### Finding the pressure that gives SrHfP2 (R-3m) the wanted lattice parameter a

At which pressure does the lattice parameter a of SrHfP2 (R-3m) reach 3.9093 Å, within 0.0020 Å? To answer this, we ran revPBE calculations in SIESTA. The available runs cover 0, 0.5, 1, 1.5 and 2 GPa, and nothing in between or beyond.

The first run, at 0 GPa, gives 3.9364 Å. So far the result is too high. We know that pressure usually shortens the lattice parameters, so the search moves to 1 GPa. That run gives 3.9186 Å.

Going by a straight line through the last two runs, the target should be at about 1.52 GPa. Running at the nearest setting, 1.5 GPa, gives 3.9101 Å. This is close enough to the target of 3.9093 Å, and the search ends after three runs.